Setting the lattice parameter c of AlGa3O6 (R3) by share of Ga replaced by Ge

This search uses PBEsol in the unnamed code to find out at which share of Ga replaced by Ge the lattice parameter c of AlGa3O6 (R3) comes to 13.384 Å, within 0.006 Å. For this, the options are 0, 4.76, 8.33 and 16.67 %, with nothing outside that list.

At 16.67 %, the first result is 13.463 Å. Run one used an extreme setting, and its value was too high. That leaves settings on one side only, and 8.33 % comes next, giving 13.386 Å. That is within tolerance of the target, so the search stops here after two runs.